**Which of the crystals that contain calcium has the wanted formation energy?**

The search covers 8 crystals that contain calcium, looking for a formation energy of -1.763 eV/atom within 0.080 eV/atom. I calculated the formation energy for one candidate at a time, with N12 in VASP. From earlier calculations, the mean nearest-neighbour distance of each candidate is already known:

| candidate | structure | mean nearest-neighbour distance (Å) |
|---|---|---|
| Ca2InAgSe4 | I-42m | 2.658 |
| Ca3NbVO8 | Cm | 1.876 |
| CaS2 | Immm | 2.344 |
| CaPdTe | I4_1md | 2.794 |
| Ca3V2O8 | C2/m | 1.830 |
| CaMgInAgSe4 | I-4 | 2.603 |
| Ca3Nb2O8 | C2/m | 1.926 |
| Ca2LiRuO6 | I4/m | 1.983 |

For crystals that contain calcium, earlier results suggest a trend: the mean nearest-neighbour distance and the formation energy tend to rise together, so those with a larger mean nearest-neighbour distance mostly have a higher formation energy. This guides which one to pick. I started with Ca3Nb2O8, which gives -2.851 eV/atom. Too low, so the next choice is a crystal whose mean nearest-neighbour distance is larger. That is CaS2, at 2.344 Å, and it comes out at -1.155 eV/atom. The value is too high. Going to a smaller mean nearest-neighbour distance leads to Ca2LiRuO6 at 1.983 Å, which gives -1.787 eV/atom. This crystal is the answer, since its result is within the tolerance of the target.